At what share of Al replaced by Sn does the lattice parameter a of TiNbAl6 (Cmmm) come to 5.5252 Å, give or take 0.0080 Å? This search answers the question with CHGNet 0.3.0 calculations run in the chgnet package. Runs are available at 0, 2.78, 4.17 and 16.67 % and at no other settings.

Starting at 2.78 %, we get a result of 5.5014 Å. The result is too low, but a single run says nothing about which way to go. A second run at 0 % gives 5.4692 Å. A straight line through the last two runs reaches the target at about 4.8 %. The nearest available setting is 4.17 %, which gives 5.5266 Å. That is within the tolerance, and the search stops here, after three runs in total.